The question here is which strain along [010] under uniaxial stress brings the minimum direct gap of AlCuBr2Cl2 (Cm) to 1.620 eV within 0.006 eV, and we address it with PBE+D3(BJ) in VASP 6.6.1. Because the runs could be performed only at -2, -1, 0, +1 and +2 %, the search for the wanted value is restricted to these settings.

The search opens with a run at 0 %, which gives 1.590 eV. This is too low, and a single run does not show which way to go, so a second run is made at −1 %. It gives 1.619 eV. This lies within the tolerance, so the search ends here.